**Searching crystals of space group Pmm2 that contain nitrogen for a given mean nearest-neighbour distance**

The aim is to find, among 13 crystals of space group Pmm2 that contain nitrogen, a crystal whose mean nearest-neighbour distance is 2.4111 Å to within 0.0100 Å. Candidates were calculated one after another using PBEsol in VASP.

For every candidate, the mean atomic mass is known beforehand and given below.

```
candidate   mean atomic mass (u)
TiCrN2                     31.97
NbW3C2N2                   87.06
YAl2GaN4                   33.58
GaAl3N4                    25.84
In4AsN3                    72.03
Sc3AlIn2N6                 39.63
AlGa3Sb3N                  76.93
Ga6As4PN                   63.58
Al6As4PN                   42.21
TaNbV2N4                   53.97
In6As4PN                   86.13
ZrHfMo2N4                  64.71
YSc3AlInN6                 37.47
```

Among crystals of space group Pmm2 that contain nitrogen, a higher mean atomic mass has in earlier results mostly gone together with a larger mean nearest-neighbour distance, and the search makes use of this.

The first candidate is In6As4PN, whose mean nearest-neighbour distance comes out as 2.4497 Å. The value lies above the target. AlGa3Sb3N, whose mean atomic mass is lower at 76.93 u, is therefore calculated next and gives 2.4044 Å. This is the crystal that was looked for, and the search concludes after two runs.